### Finding the share of In replaced by Al that gives ScInN2 (Cm) the wanted lattice parameter c

We want the share of In replaced by Al at which ScInN2 (Cm) has a lattice parameter c of 5.2380 Å, within 0.0200 Å. The calculations for this are done with PBEsol in GPAW 26.7.0. For this question, the runs are limited to 0, 33.3, 66.7 and 100 %. Other settings cannot be computed here.

For a start, we try 33.3 %, which gives 5.4902 Å. That is too high, and one run alone does not tell us which way to go, so we make a second run at 0 %. It gives 5.5913 Å.

Since the value moved away from the target, the next run is at 100 % instead, on the other side. It gives 5.2493 Å. This falls within the tolerance, so the search is finished.